Let's search 11 crystals that contain tantalum for one whose density comes to 11.8 g/cm³, within 0.3 g/cm³, calculating one candidate at a time with r2SCAN in the unnamed code.

Here is the mean atomic mass of each candidate, which is already known:

| candidate | structure | mean atomic mass (u) |
|---|---|---|
| TaCrAlC | P6_3mc | 68 |
| Ta2NbVSe8 | P-1 | 95 |
| Ta2NbVO10 | Pm | 48 |
| TaNbN2 | Pmm2 | 75 |
| TaSi2C3 | P3m1 | 46 |
| TaRh6Mo | P-6m2 | 112 |
| TaMo3C4 | Pm-3m | 65 |
| TaWCN | P-6m2 | 98 |
| TiTa3Si6Ge2 | C2 | 75 |
| TiTa3C4 | Cmmm | 80 |
| TiTaNb2N4 | P3m1 | 59 |

Earlier results for crystals that contain tantalum show that those with a higher mean atomic mass mostly have a higher density, so we use that to choose. Our first calculation is for TiTa3C4, which comes to 12.2 g/cm³. The value is too high. A crystal with a lower mean atomic mass is taken next, TaNbN2 (75 u), and gives 11.6 g/cm³. This is the crystal that meets 11.8 g/cm³, and we stop.